I looked for the biaxial strain in the (110) plane at which NaTaSO2 (P4/mmm) has a mean nearest-neighbour distance of 2.215 Å, within 0.001 Å. The runs used LDA in VASP. Keep in mind that the settings are limited to -2, -1, 0, +1 and +2 %.

I started at 0 %. That gave 2.212 Å.

So far the value is too low. Since stretching a crystal usually moves its atoms apart, the next setting should be +2 %. It gives 2.219 Å.

A straight line through the two latest results hits the target near +0.9 %. The nearest setting is +1 %, and there the result was 2.215 Å.

This lies within the tolerance of the target. The search took three runs.